The task: find one of 10 crystals that contain mercury whose elastic constant C11 is 161 GPa, within 2 GPa. We calculate candidates one by one with LDA in Quantum ESPRESSO 7.5.

Here is the formation energy of each candidate, as known from earlier calculations.

| candidate | formation energy (eV/atom) |
|---|---|
| ZnCd2HgTe4 (P-4m2) | −0.2785 |
| HgSe (zinc blende) | −0.1777 |
| ZnHg2Te3 (I-4m2) | −0.1846 |
| Hg2SeS (P3m1) | −0.1964 |
| MgHgO2 (R-3m) | −1.8288 |
| MgHgS2 (R3m) | −0.8699 |
| Cu2HgSiSe4 (I-42m) | −0.2713 |
| ZnCd2HgS4 (P-4m2) | −0.6031 |
| Cu2HgSiS4 (I-42m) | −0.5210 |
| BeHgS2 (R3m) | −0.5810 |

Earlier data on crystals that contain mercury show a trend. Those with a higher formation energy mostly have a lower elastic constant C11. We let this trend guide the search.

First we calculate HgSe. We get 68 GPa.

Too low. MgHgO2 has a lower formation energy, −1.8288 eV/atom. Its result is 161 GPa.

This crystal meets the target. No further calculation is needed.